The pressure at which LiScAg2Cl6 (Fm-3m) reaches the wanted mean nearest-neighbour distance

The question was at which pressure the mean nearest-neighbour distance of LiScAg2Cl6 (Fm-3m) reaches 2.545 Å, to within 0.006 Å. I've tried to answer it with r2SCAN calculations in VASP. Bear in mind that the only settings available for runs are 0, 1.5, 3, 4.5 and 6 GPa.

At 4.5 GPa, the starting point, the result was 2.518 Å. Because pressure usually brings the atoms closer together, a value that is too low tells you which side of the range to search. I therefore went to 1.5 GPa and got 2.581 Å. Drawing a straight line through the last two results gives about 3.2 GPa for the target. The closest setting I could use was 3 GPa, and there the result was 2.547 Å. That falls within the tolerance, so no further runs were needed.